## Screening the change in volume per atom of point defects in crystals that contain nitrogen

The question is which of 11 point defects in crystals that contain nitrogen has a change in volume per atom of 3.149 %, within 0.200 %. The change in volume per atom is calculated with r2SCAN in VASP, one candidate at a time.

Values of the distance to the site's neighbours, known from earlier calculations, are given for each candidate in the table below.

| candidate | crystal structure | defect | mean distance to neighbours (Å) |
|---|---|---|---|
| TaMoN2 | Pmm2 | 6.25% O | 2.2712 |
| In6PN5 | Cm | Pb-doped, cell of 36 atoms | 2.3590 |
| MoN | P6_3/mmc | 6.25% Cl | 2.3470 |
| ZrTi3N4 | Cmmm | 6.25% O | 2.2645 |
| Ti7C2N5 | C2/m | 10% P | 2.3165 |
| AlGa3P2N2 | P3m1 | O-doped, cell of 32 atoms | 2.1424 |
| Hf2TiNb3N6 | P3m1 | Se-doped, cell of 48 atoms | 2.4316 |
| InN | wurtzite | 5.56% C | 2.1781 |
| Ti5NbN6 | P-3m1 | Zr-doped, cell of 48 atoms | 2.2297 |
| ZrHfTiN3 | P3m1 | Pb-doped, cell of 24 atoms | 2.4329 |
| Al6C3N2 | R-3m | P-doped, cell of 44 atoms | 2.1880 |

Earlier results for point defects in crystals that contain nitrogen show that those with a larger distance to the site's neighbours mostly have a larger change in volume per atom, and this guides the choice of candidates. First, TaMoN2 with 6.25% O is calculated, giving a change in volume per atom of 0.512 %. The value is too low, which points to a larger distance to the site's neighbours. The next candidate, Pb-doped ZrHfTiN3 at 2.4329 Å, gives 4.386 %. Following a straight line through the two latest results, the target lies at a distance to the site's neighbours near 2.3813 Å, so Pb-doped In6PN5 (2.3590 Å), the nearest remaining candidate, is tried and gives 1.159 %. The last two results, taken along a straight line, suggest a distance to the site's neighbours of roughly 2.4046 Å. Among the candidates left, Se-doped Hf2TiNb3N6 with 2.4316 Å is the closest match and gives 2.998 %. With this result the crystal sought is found, and no further candidates are examined.